### Looking among crystals of space group Cmmm that contain oxygen for a set maximum zone-centre phonon frequency without LO shift

Aim: among 9 crystals of space group Cmmm that contain oxygen, find one with a maximum zone-centre phonon frequency without LO shift of 921 cm⁻¹, within 8 cm⁻¹. Candidates are calculated one by one with r2SCAN in VASP.

Known in advance for every candidate is its mean atomic mass, given here.

| candidate | mean atomic mass (u) |
|---|---|
| Hf3TiO8 | 59.28 |
| Si3GeO8 | 23.74 |
| HfSi2SnO8 | 40.11 |
| TiSi3O8 | 21.68 |
| Si3SnO8 | 27.58 |
| HfSiO4 | 45.10 |
| InMoO4 | 45.79 |
| GeSnO4 | 42.56 |
| La4TeSO4 | 77.93 |

In earlier results for crystals of space group Cmmm that contain oxygen, the maximum zone-centre phonon frequency without LO shift was mostly lower where the mean atomic mass was higher. This rule, limited to crystals of space group Cmmm that contain oxygen, informs the selection.

First candidate: GeSnO4. It gives 808 cm⁻¹. The result falls short. Choosing a lower mean atomic mass leads to Si3SnO8 (27.58 u), which gives 925 cm⁻¹. The crystal matches the target of 921 cm⁻¹, so no further crystals need checking.